### Determination of the biaxial strain in the (010) plane that yields a target minimum direct gap in WO3 (Cmcm)

At which biaxial strain in the (010) plane does the minimum direct gap of WO3 (Cmcm) attain 2.883 eV, within a tolerance of 0.009 eV? This question is addressed by HSE06@PBE calculations in GPAW 26.7.0. Structural relaxation preceded the present calculations and was carried out with PBE. The set of settings at which runs were possible comprises 0, +0.8, +1.6 and +2.4 % and no others.

An initial calculation at 0 % yields 3.017 eV. A result that is too high at the outermost setting leaves only one direction open. The subsequent run therefore used +0.8 %, for which the value was 2.945 eV. The straight line through the preceding two runs meets the target at roughly +1.49 %. At the nearest available setting, +1.6 %, the result is 2.883 eV. The result agrees with the target of 2.883 eV within the tolerance, which concludes the search.